At which pressure does the volume per atom of InAuTe2 (P-6m2) come to 32.34 Å³, within 0.09 Å³? We answer this with LDA calculations in VASP. Calculations are available only at 0, 0.5, 1 and 2 GPa.

The first run, at 0 GPa, gives 32.69 Å³. The value so far is too high. Since pressure lowers the volume per atom, the next run used 1 GPa, which gave 31.89 Å³.

From the last two runs, a linear estimate puts the target at about 0.44 GPa. The closest available setting is 0.5 GPa, which gives 32.29 Å³. The result meets the target of 32.34 Å³ within the tolerance, ending the search after three runs.